### Finding the strain along [0001] under uniaxial stress at which Au5Sn (R32) reaches a set basal-plane product of resistivity and mean free path

Aim: find the strain along [0001] under uniaxial stress at which the basal-plane product of resistivity and mean free path of Au5Sn (R32) reaches 11.81 ×10⁻¹⁶ Ω m², within 0.03 ×10⁻¹⁶ Ω m². Calculations with PBEsol in the unnamed code answer this. Runs are possible only at 0, +0.8, +1.6 and +2.4 %.

The first run, at 0 %, gives 11.38 ×10⁻¹⁶ Ω m². The first run used a setting at one end of the range. Its value was too low. Only settings on one side remain. The next run uses +1.6 %. It gives 11.80 ×10⁻¹⁶ Ω m². This lies within the tolerance. The search is complete after two runs.